This entry tracks the search for the pressure that brings the lattice parameter c of ZrHfTi2Si8 (Cm) to 7.2221 Å, within 0.0100 Å, using PBE calculations in VASP. The available runs cover 0, 2, 4, 6 and 8 GPa, and nothing in between or beyond.

A first calculation at 0 GPa comes out at 7.3197 Å. So far the result is too high. We know that pressure usually shortens the lattice parameters, so the search moves to 2 GPa. That run gives 7.2683 Å. The last two points, joined by a straight line, hit the target at about 3.8 GPa. At 4 GPa, the nearest setting on offer, the result is 7.2199 Å. This is close enough to the target of 7.2221 Å, and the search ends after three runs.